Setting the lattice parameter c of ScGaN2 (P-4m2) by share of N replaced by O

At which share of N replaced by O does the lattice parameter c of ScGaN2 (P-4m2) reach 4.643 Å, within 0.002 Å? PBEsol calculations in VASP answer this. Calculations are available only at 0, 6.25, 12.5 and 25 %.

Run one, at 6.25 %: 4.674 Å.

The value lies above the target. With one point the direction is unknown, so a second run follows at 25 %, giving 4.644 Å. That result meets the target of 4.643 Å within the tolerance. The search stops after two runs.